For HfVO4 (P4/mmm), the task is to find the pressure at which the density comes to 8.171 g/cm³, give or take 0.020 g/cm³. The runs were done with CHGNet 0.3.0 in the chgnet package. One thing to be aware of is that the setting cannot be varied freely. Runs are possible at 0, 3, 6, 9 and 12 GPa and at no other values.

Starting at 0 GPa, the value is 8.027 g/cm³. The current result is too low, and pressure raises the density. Putting those two together, the next setting to try was 6 GPa. It gave 8.243 g/cm³.

From the last two runs, a linear estimate gives about 4.0 GPa. Taking the nearest available setting, 3 GPa, the result is 8.131 g/cm³. No setting hits the target. The results for 3 GPa and 6 GPa, which are neighbours in the range, bracket 8.171 g/cm³, but neither is within the tolerance. The closer of the two is 3 GPa, at 8.131 g/cm³. A straight line between them reaches 8.171 g/cm³ at about 4.1 GPa.